# Finding the biaxial strain in the (001) plane at which ScTi3N4 (Pm-3m) reached a chosen density

The aim of this part was to find the biaxial strain in the (001) plane at which the density of ScTi3N4 (Pm-3m) reached 5.179 g/cm³, within 0.020 g/cm³. To answer this, calculations were run with PBE in Quantum ESPRESSO. The only settings at which runs could be carried out were -2, -1, 0, +1 and +2 %.

A first run was made at 0 %. It gave 5.083 g/cm³. At this point the value was too low. From physics, stretching a crystal usually lowers its density. Following this, -2 % was run next and gave 5.246 g/cm³.

A linear estimate from the last two runs put the target at about -1.2 %. The closest setting available was -1 %, and the run there gave 5.165 g/cm³. This was within the tolerance of the target, so the search ended.